We look for the biaxial strain in the (001) plane that brings the in-plane stress of CoNiSi4 (C2/m) to −2.13 GPa, within 0.20 GPa, using SevenNet-l3i5 calculations in SevenNet 0.13.0. The accessible settings are limited to -1.5, -0.75, +0.75 and +1.5 %.

The search starts at +0.75 %, which gives 1.09 GPa. The result so far is too high. As more stretching needs more tensile stress, the search moves to −0.75 %, which yields −1.08 GPa. By a straight line through the last two points, the target lies at about −1.48 %. −1.5 % is nearest and gives −2.15 GPa. This lies within the tolerance of the target, so no further run is needed. Total: three runs.